# The maximum zone-centre phonon frequency without LO shift of crystals that contain indium and a search for a chosen value

In this part I wanted to find out which of 9 crystals that contain indium has a maximum zone-centre phonon frequency without LO shift of 188 cm⁻¹, within 20 cm⁻¹. I calculated the maximum zone-centre phonon frequency without LO shift for one candidate at a time with MACE-MPA-0 in MACE. The following table shows the volume per atom of the candidates, as known from earlier calculations.

```
candidate,structure,volume per atom (Å³)
LaIn2BiO6,R32,14.374
InN,zinc blende,16.212
Al3In3Ni4,P2/m,16.000
GaIn2Sb2As,P3m1,31.917
Al5InAs3P3,Cm,22.806
In2CdGeBi4,I-42m,37.583
Y2GaInO6,P-3m1,14.506
In3Au,Immm,25.334
InPt3,Cu3Au type,16.685
```

My choice was guided by a trend in earlier results for crystals that contain indium: those with a larger volume per atom mostly have a lower maximum zone-centre phonon frequency without LO shift.

1. The first candidate I calculated was Y2GaInO6, and its maximum zone-centre phonon frequency without LO shift came out as 619 cm⁻¹.
2. The value was too high. I therefore picked GaIn2Sb2As, with a larger volume per atom of 31.917 Å³, and got 200 cm⁻¹.

That meets the target of 188 cm⁻¹ within the tolerance, so this is the crystal I wanted, found after two runs.